## A target maximum lasting d-shell moment among crystals that contain ruthenium

Aim: among 8 crystals that contain ruthenium, find one with a maximum lasting d-shell moment of 1.525 μB, within 0.060 μB. Candidates are calculated one by one with PBEsol+DMFT in w2dynamics 1.1.5 on the bands of Quantum ESPRESSO 7.5. Relaxation of the structures was done first, with PBEsol. The calculations assume a paramagnet at 600 K. Earlier calculations give the maximum instantaneous d-shell moment of each candidate, as listed below.

```
candidate,max. instantaneous moment of a d shell (μB)
Al2PtRu (P4/mmm),1.360
RuWMoO8 (Cm),1.580
LaRu2Ge2 (I4/mmm),1.466
PtRu (P4/mmm),1.607
Ru3As (Pm-3n),1.600
RuWN2 (P3m1),1.570
RuSbO3 (R3c),1.348
Ba2LaRuO6 (R-3),2.707
```

For crystals that contain ruthenium, earlier results link a larger maximum instantaneous d-shell moment with a larger maximum lasting d-shell moment in most cases. That trend steers the choice of candidate. First candidate: RuWN2. It gives 0.105 μB. Below the target, so the search moves to a larger maximum instantaneous d-shell moment. Ba2LaRuO6, with 2.707 μB, gives 2.396 μB. Above the target, so the search moves to a smaller maximum instantaneous d-shell moment. PtRu, with 1.607 μB, gives 0.231 μB. Nothing suitable turned up in three runs. The guiding rule, applied to the results to date, places the maximum instantaneous d-shell moment between 1.607 μB and 2.707 μB. No untested candidate lies in that interval. The closest value was that of Ba2LaRuO6, at 2.396 μB.